The question here is which biaxial strain in the (001) plane brings the minimum direct gap of SnSiO4 (Pc) to 4.42 eV, with a tolerance of 0.01 eV. The runs were done with HSE06@PBE in GPAW. The structures used here come from an earlier relaxation with r2SCAN. We can run the calculations at -2, -1, 0, +1 and +2 %, and at no other settings.

The first run, at 0 %, gives 4.48 eV. Too high so far, and with one point the direction is unknown. The run at -2 % gives 4.60 eV. From the last two runs, a linear estimate places the target at about +1.0 %. At +1 %, the nearest available setting, we obtain 4.41 eV. That meets the target: at +1 %, the result is 4.41 eV, after three runs in all.